The question is which biaxial strain in the (0001) plane brings the density of Te (P3_121) to 5.969 g/cm³, within 0.008 g/cm³. Each run uses r2SCAN in GPAW 26.7.0. Only the settings -1, -0.5, 0, +0.5 and +1 % are available for runs.

At -0.5 %, the result is 5.927 g/cm³. So far the result is too low, and stretching a crystal usually lowers its density. The search therefore moves to -1 %: 5.970 g/cm³. That is close enough to 5.969 g/cm³, within tolerance, so no further run is made. Interpolating between runs puts exactly 5.969 g/cm³ at about -0.988 %.